### Li2BeSiO4 (C222_1): setting the band gap by adjusting the biaxial strain in the (001) plane

You wanted to know what biaxial strain in the (001) plane brings the band gap of Li2BeSiO4 (C222_1) to 5.745 eV, give or take 0.008 eV. I ran PBEsol calculations in Quantum ESPRESSO to find out. We can run at -1.5, -1, -0.5 and 0 %, but not at anything in between or beyond those.

A first calculation at 0 % came out at 5.684 eV. The opening run took the setting at one limit of the range and fell short. Every remaining candidate therefore lay on one side, and -1 % came next, giving 5.767 eV. Going by a straight line through the two most recent runs, the target should lie near -0.73 %. I used the nearest available setting, -0.5 %, which gave 5.726 eV. None of the available settings gets within the tolerance. The target of 5.745 eV sits between the results for -1 % and -0.5 %, adjacent settings, and the better of them is -0.5 % with 5.726 eV. A linear interpolation suggests the target would be reached at about -0.73 %.

Below is a summary of each run mentioned above, kept in the order I ran them.

\begin{tabular}{lr}
\hline
strain (\%) & band gap (eV) \\
\hline
0 & 5.684 \\
-1 & 5.767 \\
-0.5 & 5.726 \\
\hline
\end{tabular}